**Which of the crystals of four elements reaches a given volume per atom**

Which of 13 crystals of four elements has a volume per atom of 16.4 Å³, within 0.3 Å³? This is answered by calculating the volume per atom of one candidate at a time, with MACE-MPA-0 in MACE.

Each candidate's mean atomic mass was available from the start and is listed below.

```
candidate            mean atomic mass (u)
Zr3HfTi4Si8 (Pmm2)                     54
Co2PtRuSi8 (P4/mmm)                    53
HfTi2Nb3N6 (C2/m)                      53
BaCaRu2O6 (Imm2)                       48
MgHfB2O6 (R-3)                         32
MnCoPdPt (Pmm2)                       104
Na2MnCoAs2 (P-4m2)                     52
Ba2TaBiO6 (P2_1/c)                     76
La10Sn6ICl (P-31m)                    126
TaNbCu2O6 (R-3)                        50
Sr2GaSbO6 (Fm-3m)                      46
Hf4Ru2BN (P-3m1)                      118
ZrHfNb2O8 (P2/m)                       49
```

The choice of candidates is guided by earlier results for crystals of four elements. In these, a higher mean atomic mass has mostly come with a larger volume per atom.

The search begins with Sr2GaSbO6, which gives 12.7 Å³. That is below the target. The next candidate therefore has a higher mean atomic mass: Ba2TaBiO6, at 76 u, which gives 16.2 Å³. This crystal fits the search, and no further candidates are needed.